For ZnPbS2 (Cm), the biaxial strain in the (010) plane is sought at which the in-plane stress equals 0.404 GPa to within 0.080 GPa. The runs are done with PBEsol in GPAW 26.7.0. The available settings are limited to -1.5, -0.75, +0.75 and +1.5 %.

The first run, at -0.75 %, gives -0.434 GPa.

It is known that more stretching needs more tensile stress. The value so far being too low, +1.5 % was chosen next and gave 0.799 GPa.

A linear estimate points to roughly +0.78 %, so the next run is at the nearest setting, +0.75 %. It gives 0.411 GPa.

The target of 0.404 GPa is met within the tolerance, and the search is complete.